### The biaxial strain in the (001) plane that gives SmMn2Si2 (I4/mmm) a chosen maximum zone-centre phonon frequency without LO shift

Task: find the biaxial strain in the (001) plane at which the maximum zone-centre phonon frequency without LO shift of SmMn2Si2 (I4/mmm) reaches 398 cm⁻¹, within 1 cm⁻¹. Calculations with PBEsol in the unnamed plane-wave code answer this. Runs are possible only at -3, -2, -1 and 0 %.

Starting at 0 % yields 390 cm⁻¹. Run one took an extreme setting and fell short. Settings on one side are all that is left. Trying -2 % gives 398 cm⁻¹. That is within the tolerance of the target, so the search ends.